The effective electron mass of crystals that contain nitrogen: a targeted search

Which of 16 crystals that contain nitrogen has an effective electron mass of 1.633 mₑ, within 0.060 mₑ? We answer this by calculating one candidate at a time with rSCAN in GPAW. The calculations used structures that had first been relaxed with PBEsol. The table below lists the band gap of each candidate, known from earlier calculations.

| candidate | structure | band gap (eV) |
|---|---|---|
| InAlN2 | R3m | 1.2 |
| Si5CN8 | F-43m | 2.3 |
| YAl4GaN6 | Cm | 3.3 |
| YAlN2 | C2 | 2.3 |
| YScN2 | P3m1 | 1.6 |
| NaLiSi4N6 | Cm | 5.2 |
| YAl4BN6 | P3m1 | 2.3 |
| Al2GaInN4 | P-42m | 2.4 |
| Ga3In2N5 | C2 | 1.1 |
| ScGaN2 | R3m | 2.7 |
| GaAlN2 | R3m | 3.4 |
| YGa4BN6 | P3m1 | 2.0 |
| ScAlN2 | R3m | 3.5 |
| Sc2AlN3 | P3m1 | 3.1 |
| Al2GaP2N | I-4m2 | 0.8 |
| YAlN2 | P3m1 | 2.3 |

For crystals that contain nitrogen, earlier results indicate that the effective electron mass is mostly larger when the band gap is larger. The next candidate is chosen with this in mind. We start with InAlN2 and obtain an effective electron mass of 0.164 mₑ. Too low. The next candidate should have a larger band gap, so we take ScAlN2, whose band gap is 3.5 eV. Result: 1.897 mₑ. The last two results, on a straight line, point to a band gap of roughly 3.1 eV. Among those left, Sc2AlN3 is closest (3.1 eV). Result: 1.618 mₑ. Hence this crystal is the one we set out to find, and the search ends.